## Searching films with (11-20) faces for a target surface energy

Among 10 films with (11-20) faces, the question is which has a surface energy of 0.930 J/m², within 0.040 J/m². To answer it, candidates are calculated in turn with SevenNet-0 in SevenNet. Values of the mean nearest-neighbour distance for all candidates, known from earlier calculations, are given here.

| candidate | crystal structure | film | mean nearest-neighbour distance (Å) |
|---|---|---|---|
| LiBiO3(11-20) | R-3c | 8.1 Å | 1.98 |
| LaLuO3(11-20) | P3m1 | 5.6 Å | 2.17 |
| Zn2TeSe(11-20) | P3m1 | 4.2 Å | 2.46 |
| LiNbO3(11-20) | R3c | 7.7 Å | 1.90 |
| MgSiO3(11-20) | R-3 | 4.7 Å | 1.78 |
| BaPbSeS(11-20) | R3m | 4.5 Å | 2.78 |
| Al2InBSb4(11-20) | R3m | 8.4 Å | 2.53 |
| CsGeBr3(11-20) | R3m | 16.0 Å | 2.79 |
| InN(11-20) | wurtzite | 5.3 Å | 2.11 |
| Cd2TeSe(11-20) | P3m1 | 9.1 Å | 2.69 |

For films with (11-20) faces, previous results suggest a simple guide: where the mean nearest-neighbour distance is larger, the surface energy is mostly lower. The candidates are picked with this in mind. For Al2InBSb4(11-20), the first candidate, the calculated surface energy is 0.210 J/m². That is too low, so the next candidate has a smaller mean nearest-neighbour distance: LiBiO3(11-20), with 1.98 Å. It gives 0.941 J/m². The search ends with this crystal, after two runs.